**Which of the crystals of two elements has the wanted Fermi velocity**

Among 12 crystals of two elements, which one has a Fermi velocity of 4.04 ×10⁵ m/s, within 0.20 ×10⁵ m/s? Calculations with PBE in ABINIT check one candidate at a time.

The table below gives the volume per atom for each candidate. The values come from earlier calculations.

\begin{tabular}{lr}
\hline
candidate & volume per atom (Å³) \\
\hline
HfH2 (fluorite) & 8.798 \\
AlCo (NiAs type) & 12.348 \\
NbV (CsCl type) & 15.889 \\
ZnCu (CsCl type) & 12.992 \\
YAg3 (Fm-3m) & 20.816 \\
AlPt3 (Cu3Au type) & 15.031 \\
GaFe3 (Cu3Au type) & 12.264 \\
ScSe (rock salt) & 20.515 \\
NbN (zinc blende) & 13.540 \\
ZrAl2 (P6/mmm) & 18.134 \\
TaRu (P4/mmm) & 15.998 \\
AgPt (WC type) & 16.465 \\
\hline
\end{tabular}

Earlier results for crystals of two elements show that a larger volume per atom mostly goes with a higher Fermi velocity. We use this to choose.

The first candidate is GaFe3. Its Fermi velocity comes out as 2.91 ×10⁵ m/s.

Below the target. The next candidate, NbN, has a larger volume per atom of 13.540 Å³. It gives 3.72 ×10⁵ m/s.

A straight line through the last two results puts the target at a volume per atom of about 14.044 Å³. Of those left, AlPt3 comes nearest, with 15.031 Å³. It gives 3.74 ×10⁵ m/s.

The result is below the target. We pick a crystal with a larger volume per atom. This is NbV, at 15.889 Å³. It gives 3.92 ×10⁵ m/s.

This crystal matches the target. The search ends.